This search finds the biaxial strain in the (110) plane for which the mean nearest-neighbour distance of Cu2HgGeS4 (I-42m) equals 2.303 Å within 0.001 Å. Calculations: PET-OMAD-S, UPET. The search is limited to -1, -0.5, 0, +0.5 and +1 %. Runs at other settings are not possible.

First run: +1 %, giving 2.307 Å. The value so far is too high. Since stretching a crystal usually moves its atoms apart, the next setting is 0 %. It gives 2.300 Å. A linear estimate from the last two runs points to about +0.43 %. We run the nearest setting, +0.5 %, and get 2.303 Å. The result meets the tolerance. We stop here.